A target density of 5.11 g/cm³ for In2SbP (P-4m2), within 0.07 g/cm³, is approached by varying the share of In replaced by Al, with each run computed using PET-MAD-S 1.6 in UPET. Runs could be performed at 0, 25, 50, 75 and 100 % only.

The search is started at 50 %, where 4.49 g/cm³ is obtained. This falls short of the target, and with only one run available the direction of change is unknown. A run at 100 % gives 3.47 g/cm³. The target is estimated at roughly 20 % by a straight line through the last two points. The calculation is performed at the nearest available setting, 25 %, giving 4.91 g/cm³. The previous step brought the value closer to the target without reaching it. Continuing to 0 % gives 5.28 g/cm³. No setting meets the tolerance. The neighbouring settings 0 % and 25 % give results either side of the target of 5.11 g/cm³, but neither lies close enough. The nearer is 0 %, with 5.28 g/cm³, and a straight line between the two results reaches 5.11 g/cm³ at about 11 %.